### Solution: choosing one of the crystals of three elements by its effective electron mass

Here I look among 9 crystals of three elements for one with an effective electron mass of 0.28 mₑ within 0.03 mₑ, calculating each candidate in turn with PBE in VASP 6.6.1. I did not relax the structures again, as this had been done beforehand with PBEsol. For each candidate I already know the band gap from earlier calculations:

\begin{tabular}{lr}
\hline
candidate & band gap (eV) \\
\hline
TiNiSi (half-Heusler) & 0.765 \\
Si3CO8 (Cmmm) & 2.074 \\
ZrHf2O6 (P-3m1) & 3.600 \\
GeSeS (C2) & 1.717 \\
Sr3Bi2O8 (R-3m) & 1.228 \\
Sr3V2O8 (R-3m) & 3.682 \\
Rb5PI2 (P4/mmm) & 0.554 \\
Ga2InN3 (Cmc2\_1) & 1.052 \\
ZnCd2F6 (Immm) & 3.102 \\
\hline
\end{tabular}

In earlier results for crystals of three elements, the effective electron mass is mostly larger when the band gap is larger. This tells me which candidate to try.

First I calculate Si3CO8: 0.53 mₑ. The value is too high, so the next candidate is GeSeS, with a smaller band gap of 1.717 eV. It yields 0.61 mₑ. The value for GeSeS moved the wrong way. The band gap is clearly not the only thing that counts, and I continue. To bring the value down I need a smaller band gap, so I calculate Ga2InN3 (1.052 eV) and find 0.11 mₑ. Linear estimate: a band gap of about 1.278 eV. Among the remaining crystals Sr3Bi2O8 is closest, with 1.228 eV, and I find 0.28 mₑ. With this I have found the crystal for the target of 0.28 mₑ after four runs.